**Tuning the band gap of CdCl2 (R-3m) by means of the number of layers**

This workflow searches for the number of layers that brings the band gap of CdCl2 (R-3m) to 4.982 eV (tolerance 0.020 eV). Each run is an HSE06@PBE calculation in GPAW. The crystal structures were relaxed beforehand with PBE+D3(BJ). Runs are possible at 1, 2, 3 and 4 layers and at no other setting.

At 2 layers, the initial run yields 5.065 eV. Since the value is too high and one run gives no sense of direction, 4 layers is tried next. The result is 4.923 eV. The target is enclosed by the results at 2 layers and 4 layers. An intermediate setting, 3 layers, returns 4.979 eV. The result is close enough to 4.982 eV, and the search stops here after three runs.